# Finding the strain along [11-20] under uniaxial stress that gives K2SnAs2S6 (P-3) a specified uniaxial stress

For K2SnAs2S6 (P-3), the strain along [11-20] under uniaxial stress is sought at which the uniaxial stress equals -0.78 GPa within a tolerance of 0.08 GPa. The calculations are done with PBEsol in VASP. Only the settings -1.5, -0.75, +0.75 and +1.5 % are available for the runs.

The initial calculation at +1.5 % yields 0.79 GPa.

It is known that more stretching needs more tensile stress. As the value so far is too high, the next setting lies on the side this indicates, and the run at +0.75 % gives 0.39 GPa.

Drawing a straight line through the last two points puts the target near -1.44 %. The next run is therefore made at -1.5 %, the nearest available setting, and gives -0.80 GPa.

The result at -1.5 %, -0.80 GPa, lies within the tolerance. The search therefore ends after three runs.